The question for Li6AsP (P-6m2) is at which biaxial strain in the (10-10) plane its mean nearest-neighbour distance reaches 2.5302 Å, within 0.0040 Å. I am answering it with PBE calculations in ABINIT. My runs are restricted to 0, +1.5, +3 and +4.5 %.

I started at +3 %, which gives 2.5365 Å. The value so far was too high. Since stretching a crystal usually moves its atoms apart, I moved to 0 %, on the side this points to, and obtained 2.5005 Å. The runs at 0 % and +3 % lie on either side of the target. At +1.5 %, between the two, I get 2.5186 Å. Neither +1.5 % nor +3 % gives a result within the tolerance, although they are neighbouring settings and the target of 2.5302 Å lies between their results. The nearest I can get is +3 %, with 2.5365 Å. By a straight line between the two results, the target would be reached at about +2.5 %.

I have collected every run mentioned above in the following table, in the order in which I made them.

\begin{tabular}{lr}
\hline
strain (\%) & mean nearest-neighbour distance (Å) \\
\hline
3 & 2.5365 \\
0 & 2.5005 \\
1.5 & 2.5186 \\
\hline
\end{tabular}